# Finding the right biaxial strain in the (0001) plane for a chosen band gap in GaInAsP (P3m1)

At which biaxial strain in the (0001) plane does the band gap of GaInAsP (P3m1) reach 0.356 eV, give or take 0.009 eV? Calculations with r2SCAN in VASP can answer that. The choice is limited to the settings that can actually be calculated, namely -2.4, -1.2, 0, +1.2 and +2.4 %.

We start at +1.2 % and get 0.216 eV.

It is too low so far, but one run alone cannot tell us which way to move. A second run at -1.2 % gives 0.327 eV.

The step was in the right direction but too short, so we go on to -2.4 % and get 0.350 eV.

With this result inside the tolerance, the search is complete after three runs.